Among 17 crystals of space group R32, we search for one with a shear modulus of 214 GPa, within 8 GPa. Candidates are calculated one at a time with PET-MAD-S 1.6 in UPET 0.3.1.

From earlier calculations, the candidates have the following volumes per atom.

\begin{tabular}{lr}
\hline
candidate & volume per atom (Å³) \\
\hline
Zr3Te2S & 22.2 \\
Ti3W3Sb2 & 16.7 \\
VW2N3 & 9.7 \\
InAu5 & 18.4 \\
In4Se3S3 & 24.0 \\
InPd5 & 15.7 \\
W2MoC3 & 10.5 \\
AlInS3 & 19.7 \\
GaInS3 & 20.2 \\
Ta2VN3 & 10.2 \\
NbRu11 & 13.9 \\
Zr3TeS2 & 20.2 \\
TiNb5N6 & 10.5 \\
Ba2SrPt3Sb3 & 29.0 \\
W3P2N & 13.0 \\
Ca2Si3B & 18.3 \\
BaSr3Si8 & 23.8 \\
\hline
\end{tabular}

Earlier results for crystals of space group R32 show that those with a larger volume per atom mostly have a lower shear modulus, which guides the choice. The shear modulus of W3P2N, the first candidate, comes out as 126 GPa. To raise the result, Ta2VN3 is chosen for its smaller volume per atom of 10.2 Å³. It gives 216 GPa. Ta2VN3 meets the target with 216 GPa, after two runs.